**A prescribed mean nearest-neighbour distance for Li3N (P6/mmm) and the biaxial strain in the (0001) plane required to reach it**

Calculations with MACE-MPA-0, performed with MACE, are used to establish at which biaxial strain in the (0001) plane the mean nearest-neighbour distance of Li3N (P6/mmm) comes to 1.997 Å within 0.002 Å. The settings open to calculation are restricted to -1, 0, +1 and +2 %.

The starting point is 0 %, for which 2.008 Å is found. Because the current result is too high and stretching a crystal usually moves its atoms apart, the search proceeds to -1 %. The value found there is 1.998 Å. With this result the target of 1.997 Å is reached within the tolerance, and the search is ended.